# Determination of the pressure at which MgZn4S5 (R3m) attains a prescribed mean nearest-neighbour distance

The pressure at which the mean nearest-neighbour distance of MgZn4S5 (R3m) attains 2.3012 Å, to within 0.0060 Å, is to be determined. For this purpose, calculations are carried out with PET-MAD-S 1.6 using UPET 0.3.1. The settings open to calculation are restricted to 0, 4, 8 and 16 GPa.

A value of 2.3410 Å results from the first run, at 0 GPa. Because the current result is too high and pressure usually brings the atoms closer together, the search proceeds to 8 GPa. The value found there is 2.2731 Å. A straight line drawn through the last two points meets the target at about 4.7 GPa. The next run is carried out at the nearest available setting, 4 GPa, with the result 2.3037 Å. The deviation from the target of 2.3012 Å is within the tolerance, so the search stops here, after three runs in all.

The following table records all of the runs described above, in chronological order.

```
pressure (GPa)  mean nearest-neighbour distance (Å)
0                                            2.3410
8                                            2.2731
4                                            2.3037
```